## Identifying a crystal with a set longitudinal speed of sound among crystals that contain tantalum

Which of 13 crystals that contain tantalum has a longitudinal speed of sound of 5.09 km/s, within 0.08 km/s? We calculate longitudinal speed of sound for one candidate at a time, at the PET-OMat-S level with UPET.

The table below lists the volume per atom of each candidate, known from earlier calculations.

```
candidate         structure  volume per atom (Å³)
TaVO4                  Pnc2                  11.4
Ta2NbRu3             P4/mmm                  16.2
TaIrSi         half-Heusler                  17.6
TaNbC2                 R-3m                  11.3
Ta3W2C5                C2/m                  10.9
Ta2Nb3N5               R-3m                  11.0
Ti2TaNi2PdGe3          Amm2                  14.7
TiTaO4                 Pnc2                  11.4
Li2TaSbO6               R-3                  10.8
SrCaTaAlO6            F-43m                  11.9
TaVC2                  Imm2                  10.5
TiTaNb2Rh4             Amm2                  15.8
TaNbMo2                Pmmm                  16.9
```

Earlier results for crystals that contain tantalum indicate that those with a larger volume per atom mostly have a lower longitudinal speed of sound, which is used to guide the search.

For TiTaNb2Rh4, the first candidate, the calculated longitudinal speed of sound is 5.29 km/s. Next is TaNbMo2, whose volume per atom of 16.9 Å³ is larger. Its result is 5.08 km/s. With this, the crystal sought is found after two runs.